For MnFeNiPt (Pmmm), the density should come to 12.71 g/cm³, within 0.01 g/cm³. Calculations with PET-OMat-S in UPET 0.3.1 determine the pressure needed. Calculations are available only at the following settings: 0, 1.5, 3 and 4.5 GPa.

At 1.5 GPa, the result is 12.80 g/cm³.

The value so far is too high. Since pressure raises the density, the next run moves to 0 GPa, which gives 12.70 g/cm³.

Here the result meets the tolerance, and the search ends.